The search covers 11 molybdenum vacancies. For each candidate, GPAW calculates the defect formation energy with PBE+D3(BJ). The target is 5.87 eV, with a tolerance of 0.07 eV.

Earlier calculations give the outward shift of the neighbours for every candidate. They are listed below.

| candidate | crystal structure | defect | mean outward shift of neighbours (Å) |
|---|---|---|---|
| Mo2TeSeS2 | P3m1 | Mo vacancy (next to 6 S), cell of 23 atoms | 0.039 |
| TaWMo2S8 | Pmm2 | Mo vacancy (site 2 of 2), cell of 23 atoms | 0.023 |
| Mo4TeSeS6 | Cm | Mo vacancy (site 4 of 4), cell of 23 atoms | -0.050 |
| WMoO4 | P-6m2 | Mo vacancy, cell of 23 atoms | 0.091 |
| WMoS4 | P-6m2 | Mo vacancy, +3% biaxial strain in the (0001) plane, cell of 23 atoms | 0.031 |
| Ta2Mo2Se7S | P3m1 | Mo vacancy (site 1 of 2), cell of 35 atoms | 0.007 |
| WMoSe4 | P-6m2 | Mo vacancy, cell of 23 atoms | -0.069 |
| TaMo3S8 | P-6m2 | Mo vacancy (site 1 of 2), cell of 35 atoms | 0.063 |
| WMo3Se2S6 | Cm | Mo vacancy (site 1 of 3), cell of 23 atoms | 0.002 |
| Mo2SeS3 | P3m1 | Mo vacancy (next to 3 S and 3 Se), cell of 23 atoms | -0.054 |
| NbMo3S8 | P-6m2 | Mo vacancy (site 1 of 2), cell of 35 atoms | 0.059 |

Earlier results for molybdenum vacancies show that those with a larger outward shift of the neighbours mostly have a higher defect formation energy. This guides the choice of candidates.

Candidate one is the Mo vacancy in Mo4TeSeS6. It yields 4.89 eV. The target is higher than this result. The next choice is the Mo vacancy in TaWMo2S8, whose outward shift of the neighbours is larger, at 0.023 Å. It gives 6.94 eV. Fitting a straight line to the last two results gives an outward shift of the neighbours of about -0.015 Å. Of the candidates left, the Mo vacancy in WMo3Se2S6 is closest, with 0.002 Å. It yields 5.87 eV. The target of 5.87 eV is met by this crystal. The search stops after three runs.